Searching crystals of space group Pm-3m for a target density

The target is a density of 5.730 g/cm³, with a tolerance of 0.400 g/cm³. There are 15 crystals of space group Pm-3m to choose from. Each density comes from a PBE calculation in the unnamed plane-wave code. For every candidate, the mean atomic mass is already available. The list follows.

```
candidate  mean atomic mass (u)
Ga3InN                    67.60
W4Si                     152.69
YRu3Si                    84.04
Si4P                      28.66
HfH3F                     40.10
Ga2P3                     46.47
LaSc3S                    61.17
Zn                        65.38
K4Ru                      51.49
ZrAl3B3N                  27.33
Zr                        91.22
Cr3RhB                    53.94
Pd3PbC                   107.69
Hg2H3                     80.84
HfNb3F                    95.24
```

The choice of candidate relies on earlier results for crystals of space group Pm-3m. In those results, the density is mostly higher where the mean atomic mass is higher.

The search starts with HfNb3F. The result is 9.206 g/cm³. This lies above the target. Next is LaSc3S, whose mean atomic mass is lower, at 61.17 u. Its result is 4.019 g/cm³. By a straight line through the last two results, the target lies near a mean atomic mass of 72.41 u. The next candidate is Ga3InN, with 67.60 u. It gives 6.328 g/cm³. The value exceeds the target. The search moves to a lower mean atomic mass. Zn has 65.38 u and gives 5.971 g/cm³. The result is within the tolerance of the target. This crystal is the answer, found after four runs.